**Tuning the volume per atom of Y2Sc5N7 (R-3m) by varying the biaxial strain in the (0001) plane**

Using PBEsol in VASP, we searched for the biaxial strain in the (0001) plane at which the volume per atom of Y2Sc5N7 (R-3m) came to 11.65 Å³, within 0.02 Å³. Because runs were possible at -2.25, -1.5, -0.75 and 0 % only, the search was restricted to this set of settings.

A first run was made at 0 %. It gave 12.06 Å³. At this point the value was too high. From physics, stretching a crystal usually gives it more volume. Following this, -1.5 % was run next and gave 11.78 Å³. A linear estimate from the last two runs put the target at about -2.20 %. The closest setting available was -2.25 %, and the run there gave 11.65 Å³. Since this lay within the tolerance, no further runs were needed, and three runs had been made in total.